Goal: a volume per atom of 15.62 Å³ (within 0.01 Å³) for Ti2SiGe (Pmmm), reached by changing the biaxial strain in the (001) plane. Calculations were done with PBE in VASP. The possible settings were 0, +1, +2 and +3 %, and runs were restricted to these.

Starting at 0 %, we obtained 15.44 Å³. Because stretching a crystal usually gives it more volume and the last result was too low, the next setting followed directly: +1 %. Its run gave 15.55 Å³. From a linear estimate through the last two runs, the target lay at about +1.6 %. We ran the nearest available setting, +2 %, and got 15.62 Å³. The value was within the tolerance, so we stopped after three runs.